This search concerns 12 crystals that contain lithium, of which one with a maximum zone-centre phonon frequency without LO shift within 20.0 cm⁻¹ of 451.0 cm⁻¹ is to be found. Each candidate is evaluated separately in SevenNet with SevenNet-l3i5. The following values of bulk modulus were taken from earlier calculations on the candidates.

```
candidate             bulk modulus (GPa)
Li4NbZn3O8 (R-3m)                  92.67
NaLi2F3 (I4/mmm)                   54.11
NaLiS (half-Heusler)               32.18
LiBiO2 (P6_3/mmc)                  82.57
LiCuI2 (P4/mmm)                    33.83
LiBiO3 (R-3)                       63.31
Li2ZnGeSe2S2 (Fmm2)                38.28
NaLi2F3 (Immm)                     54.28
LiTa2AgO6 (R3)                    105.78
LiZnCu2 (P4/mmm)                   86.21
LiZrSiAs (P4/nmm)                  88.69
LiScF4 (R-3m)                      61.71
```

For crystals that contain lithium, earlier results indicate that the maximum zone-centre phonon frequency without LO shift is mostly higher where the bulk modulus is higher. The candidates are chosen on this basis.

The search begins with Li4NbZn3O8, giving 630.6 cm⁻¹. To bring the value down, the search moved to a lower bulk modulus: LiBiO3, with 63.31 GPa, gave 578.1 cm⁻¹. As the last result is too high, NaLi2F3 (I4/mmm), with a lower bulk modulus (54.11 GPa), was calculated next and gave 462.8 cm⁻¹. The target of 451.0 cm⁻¹ is thereby met within the tolerance, and this crystal is identified as the one sought.